**Selection of crystals that contain bismuth by effective electron mass**

For 9 crystals that contain bismuth, the effective electron mass is not yet known. The crystal that reaches 0.136 mₑ, within 0.008 mₑ, is located by calculating the candidates successively with r2SCAN+D3(BJ) in VASP. Earlier calculations provide the band gap for every candidate. These values are given in the following table.

| candidate | structure | band gap (eV) |
|---|---|---|
| Bi3SbTe4S2 | Cm | 0.555 |
| Bi4Sb4Te5SeS6 | Pm | 0.662 |
| Bi4Te3SeS2 | Cm | 0.542 |
| Bi4As2Se3 | P-3m1 | 0.511 |
| BiSb3S6 | Cm | 1.298 |
| Bi5Sb3Se12 | Pm | 1.104 |
| BiTeF | P6_3mc | 1.282 |
| Bi5SbS9 | Cm | 0.923 |
| InBi3Se6 | R-3m | 0.785 |

Within crystals that contain bismuth, earlier calculations show that a larger effective electron mass mostly accompanies a larger band gap. Candidates are chosen with this in mind.

1. Starting with BiTeF, one obtains an effective electron mass of 0.290 mₑ.
2. The value lies above the target. The search therefore turns to InBi3Se6, whose band gap of 0.785 eV is smaller, and obtains 0.208 mₑ.
3. Since the value is too high, Bi4Te3SeS2 is calculated next, its band gap (0.542 eV) being smaller. The result is 0.131 mₑ.

This crystal is the one sought, and the search concludes after three runs.